We want to find the share of Ir replaced by Pt at which Ti2Co3Ir3 (R-3m) has a mean nearest-neighbour distance of 2.605 Å, give or take 0.001 Å. To get there we run PBEsol calculations in the unnamed code. The settings we can run are 0, 33.3, 66.7 and 100 %, and those are the only ones available to us.

Starting at 100 %, we get 2.639 Å.

Since the first run sat at one end of the range and its value was already too high, there is only one direction left to go. So we move to 66.7 %, which gives 2.616 Å.

That step went the right way but not far enough, so we go on to 33.3 %. It gives 2.607 Å.

The direction was right, the step was too small. So we continue to 0 % and get 2.605 Å.

This is close enough to 2.605 Å, and we can stop after four runs.